This search uses PBEsol in VASP to find out at which share of Ti replaced by Al the density of TiB2 (P6/mmm) comes to 3.683 g/cm³, within 0.070 g/cm³. For this, the options are 0, 33.3, 66.7 and 100 %, with nothing outside that list.

Run one is at 33.3 % and comes out at 4.132 g/cm³. Since the result is above the target and one run cannot show the way, the next run is at 66.7 %. It comes out at 3.649 g/cm³.

This is close enough to 3.683 g/cm³, and the search ends. By interpolation, the setting for exactly 3.683 g/cm³ would be about 64.3 %.